Find the thickness of a film with (110) faces for which the ionisation energy of GaAs (zinc blende) is 5.197 eV, to within 0.004 eV. The ionisation energy comes from SCAN calculations in GPAW. Before these calculations, the structures had been relaxed with PBE. The available settings are 6.1, 8.1, 10.2 and 12.2 Å. There are no runs at any other setting.

We start at 10.2 Å. That gives 5.150 eV. That is too low, and one run does not tell us which way to go. So a second run at 12.2 Å: it gives 5.144 eV. The result moved away from the target. So we try 6.1 Å instead, on the opposite side: 5.234 eV. The target lies between the results at 6.1 Å and 10.2 Å, so next is 8.1 Å, between the two. It gives 5.195 eV. Inside the tolerance. The search finishes after four runs.